This section reports on a search for the pressure at which TiTa2NbO8 (Immm) attains a lattice parameter b of 6.7530 Å, with a tolerance of 0.0030 Å. All runs use r2SCAN in VASP 6.6.1. It should be noted that results can be obtained only at 0, 2, 4 and 6 GPa.

The initial run was made at 0 GPa and produced 6.8023 Å. It is established that pressure usually shortens the lattice parameters. Given that the value so far is too high, the next setting to examine is 4 GPa, and its result is 6.7685 Å. A straight line through the last two runs reaches the target at about 5.8 GPa. The nearest available setting is 6 GPa, which gave 6.7522 Å. This value agrees with the target of 6.7530 Å within the tolerance, and the search ends here.